**Search over the biaxial strain in the (0001) plane for a target density in Sr2HgB2O6 (R-3m)**

Calculations with PET-OMAD-S+D3(BJ) (UPET) are used to find the biaxial strain in the (0001) plane that brings the density of Sr2HgB2O6 (R-3m) to 5.968 g/cm³, within 0.010 g/cm³. Calculations are available only at the following settings: -3, -2, -1 and 0 %.

At 0 %, the initial calculation yields 5.897 g/cm³. The result so far is too low. Given that stretching a crystal usually lowers its density, -1 % is chosen next and yields 5.968 g/cm³. This meets the target of 5.968 g/cm³ within tolerance, and the search stops.